The task is to find, among 12 films that contain sulfur, the one with an electron affinity of 0.961 eV within 0.090 eV. Calculations with PBE in SIESTA 5.4.2 treat the candidates one by one. The crystal structures come from an earlier relaxation with a different method, PBEsol.

Earlier calculations provide the band gap of every candidate. The table shows these values.

| candidate | crystal structure | film | band gap (eV) |
|---|---|---|---|
| Cd5TeSe2S2(100) | I-4m2 | 4.3 Å | 1.85 |
| Ga2S3(010) | Cc | 12.8 Å | 1.83 |
| RbLiS(100) | P4/nmm | 8.7 Å | 2.46 |
| Cd4As2S(11-20) | P3m1 | 11.1 Å | 0.61 |
| Cd5TeSeS3(11-20) | R3m | 6.4 Å | 1.83 |
| Sr2MgB2S6(100) | C2/m | 4.8 Å | 1.99 |
| Si5S2O8(100) | – | 10 Å, S at the surface | 0.74 |
| KNa2SbS4(001) | I-42m | 3.9 Å | 2.45 |
| CrAgS2(11-20) | R3m | 6.9 Å | 0.15 |
| LuCuS2(11-20) | P3m1 | 7.6 Å | 1.74 |
| Zn5TeSe3S(010) | Imm2 | 8.0 Å | 1.87 |
| Pb4Se3S(110) | P4/mmm | 9.1 Å | 0.76 |

Earlier results for films that contain sulfur show that those with a larger band gap mostly have a smaller electron affinity. This guides the choice of candidates.

1. The first result, for Zn5TeSe3S(010), is 3.294 eV.
2. Since the value lies above the target, the search picks RbLiS(100), whose band gap of 2.46 eV is larger. It gives 0.974 eV.

The crystal therefore fits the target, which ends the search.